## Finding a crystal with a target density among crystals of space group Cm that contain boron

Here the search runs over crystals, not settings: 11 crystals of space group Cm that contain boron, each calculated in turn with r2SCAN in VASP, until one has a density of 5.89 g/cm³ within 0.30 g/cm³.

The mean atomic mass of every candidate is already known:

```
candidate   mean atomic mass (u)
Ta3VB4                      79.6
V2W2BC3                     64.6
B2AsN                       27.6
Sc2AlB5N8                   17.7
Ni5Pd3B4                    54.7
ScAl2B5N8                   16.6
Al4GaB3As8                  50.6
VMn3Al2B4                   31.3
GaBAs2                      57.6
VCrB2                       31.1
AlB3PN3                     16.6
```

We can use a trend from earlier results: in crystals of space group Cm that contain boron, a higher mean atomic mass usually comes with a higher density.

Candidate one is Ta3VB4, and its density is 12.29 g/cm³. Since the value is too high, the next candidate has a lower mean atomic mass: VMn3Al2B4 with 31.3 u, giving 5.68 g/cm³. This crystal meets the target within the tolerance, and the search ends after two runs.